The question is this. At which biaxial strain in the (001) plane does the mean nearest-neighbour distance of GaIn2As2P (Cm) reach 2.4833 Å, within 0.0020 Å? Calculations with SevenNet-l3i5 in SevenNet will answer it. Calculations are available only at the following settings: -2, -1, 0, +1 and +2 %.

A first calculation at −2 % yields 2.4743 Å. The current value is too low. We recall that stretching a crystal usually moves its atoms apart. This points to −1 % as the next setting, and the calculation gives 2.4834 Å. This is within the tolerance. No further run is needed. By interpolation, the setting for exactly 2.4833 Å is about −1.01 %.